The question is at which pressure the effective hole mass of CO2 (Cmce) reaches 2.301 mₑ, within 0.020 mₑ. We answer it with r2SCAN+rVV10 calculations in the unnamed code. We can only run the calculation at a fixed set of settings, namely 0, 0.5, 1 and 2 GPa.

The first run, at 0 GPa, gives 2.678 mₑ. So the opening run was at the edge of the range, and it gave too high a value. There is no room to go further out, which means every remaining candidate is on one side. We take 1 GPa next and get 2.455 mₑ. Using a straight line through the two latest runs, we'd expect the target at about 1.69 GPa. We run the nearest setting, 2 GPa, and get 2.314 mₑ. Since this is within the tolerance of the target value, there is no need for another run.